We looked for a density of 2.297 g/cm³, within 0.100 g/cm³, among 14 crystals of space group Pmn2_1 that contain sulfur. One candidate at a time was calculated with PET-MAD-S 1.6 in UPET.

For all candidates, the mean atomic mass is known in advance, as listed below.

```json
[
  {"candidate": "CrCS", "mean atomic mass (u)": 32.02},
  {"candidate": "CdHgS2", "mean atomic mass (u)": 94.28},
  {"candidate": "NbMoS4", "mean atomic mass (u)": 52.85},
  {"candidate": "AlCuS2", "mean atomic mass (u)": 38.66},
  {"candidate": "Cd2SeS", "mean atomic mass (u)": 83.96},
  {"candidate": "CoSbS", "mean atomic mass (u)": 70.92},
  {"candidate": "Mg2GaAgSe2S2", "mean atomic mass (u)": 56.03},
  {"candidate": "CdZnS2", "mean atomic mass (u)": 60.48},
  {"candidate": "AlCd2AgS4", "mean atomic mass (u)": 60.99},
  {"candidate": "IrBiS", "mean atomic mass (u)": 144.42},
  {"candidate": "Li2CdSnS4", "mean atomic mass (u)": 46.66},
  {"candidate": "InCd2AgS4", "mean atomic mass (u)": 71.97},
  {"candidate": "Mg3AlBS6", "mean atomic mass (u)": 27.55},
  {"candidate": "GaCd2AgS4", "mean atomic mass (u)": 66.33}
]
```

The search is guided by a trend seen in earlier results for crystals of space group Pmn2_1 that contain sulfur. In these, a higher mean atomic mass is mostly accompanied by a higher density.

The first candidate was AlCd2AgS4, with a density of 4.351 g/cm³.

Since the value was above the target, we chose a crystal with a lower mean atomic mass. The choice was CrCS, at 32.02 u, which gave 4.800 g/cm³.

Contrary to the rule of thumb, CrCS moved the result away from the target. Factors other than the mean atomic mass must also play a part. To lower the result, the next candidate needed a lower mean atomic mass. Mg3AlBS6, with 27.55 u, gave 2.343 g/cm³.

It is therefore the crystal that was looked for. The search required three runs.